Using r2SCAN in VASP, we look for the strain along [001] under uniaxial stress that brings the volume per atom of YScAlN3 (Imm2) to 11.86 Å³, within 0.01 Å³. What we have to work with is a fixed set of settings, namely 0, +1.2, +2.4 and +3.6 %.

The first run is at 0 %, and it comes out at 11.62 Å³. The value so far is too low, and since stretching a crystal usually gives it more volume, the next setting to try is +2.4 %, which gives 11.78 Å³.

Following a straight line through the last two results lands us near +3.6 %. Running at the closest setting, +3.6 %, we get 11.86 Å³. That result is within the tolerance, and the search ends.